Search over biaxial strain in the (001) plane for a target strain normal to the plane in K2S3 (Cmc2_1)

The biaxial strain in the (001) plane is sought at which K2S3 (Cmc2_1) has a strain normal to the plane of 1.5 % (tolerance 0.3 %). Runs are done with r2SCAN+D3(BJ)-ATM in the unnamed plane-wave code. Runs can only be made at the following settings: -3, -1.5, +1.5 and +3 %.

Run 1 at +3 %: −2.0 %. The result so far is too low, and a crystal that is stretched in a plane usually gets thinner across it. On that basis the search continues with +1.5 %, which returns −1.1 %. A straight line through the last two runs reaches the target at about −2.8 %. The nearest available setting, −3 %, gives 3.4 %. Fitting a straight line to the last two results puts the target near −1.1 %. A run at −1.5 %, the nearest available setting, yields 1.4 %. This is within tolerance of the target, and the search ends.